**Mean nearest-neighbour distance of Na3P (ReO3 type) as a function of share of Na replaced by Ag**

For Na3P (ReO3 type), the mean nearest-neighbour distance depends on the share of Na replaced by Ag. Using PET-OMat-S in UPET 0.3.1, we search for the share of Na replaced by Ag that gives 2.75 Å, within 0.02 Å. Consider only 0, 22.2, 55.6 and 100 %, since runs at any other setting are not possible here.

The run at 55.6 % returns 2.51 Å. Since the value is too low and one run does not fix the direction, a second point is taken at 0 %. It gives 2.75 Å. This meets the target of 2.75 Å within the tolerance. The search ends after two runs.